Target: a bulk modulus of 124.45 GPa, within 4.00 GPa, among 10 crystals that contain calcium. Candidates are calculated sequentially with PBEsol in VASP. The candidates and their formation energy, as found in earlier calculations, are as follows.

| candidate | structure | formation energy (eV/atom) |
|---|---|---|
| CaGaGeH | P3m1 | -0.486 |
| Ca2OsH6 | Fm-3m | -0.658 |
| SrCaSn2O6 | Fm-3m | -2.247 |
| SrCaH4 | Pmc2_1 | -0.599 |
| CaPbTe2 | R-3m | -0.989 |
| CaSn3Te4 | Pm-3m | -0.618 |
| Ca2Nb2O7 | C2/m | -3.025 |
| CaPd2Si2 | I4/mmm | -0.844 |
| Ca6GeSnO2 | Fm-3m | -1.672 |
| CaSiN2 | I-42d | -1.388 |

In earlier results for crystals that contain calcium, crystals whose formation energy is higher mostly have a bulk modulus that is lower. This trend steers the search.

For the first candidate, SrCaH4, the result is 45.22 GPa.

Too low. The next choice is SrCaSn2O6, whose formation energy of -2.247 eV/atom is lower, and it yields 159.06 GPa.

The last two results, joined by a straight line, indicate a formation energy of around -1.746 eV/atom. The closest candidate still available is Ca6GeSnO2 (-1.672 eV/atom). Its result is 61.58 GPa.

The search ends here without a match. On the basis of the results so far and the rule guiding the search, the wanted crystal should have a formation energy between -2.247 eV/atom and -1.672 eV/atom, but none of the candidates not yet calculated falls in that range. The closest result was that of SrCaSn2O6, at 159.06 GPa.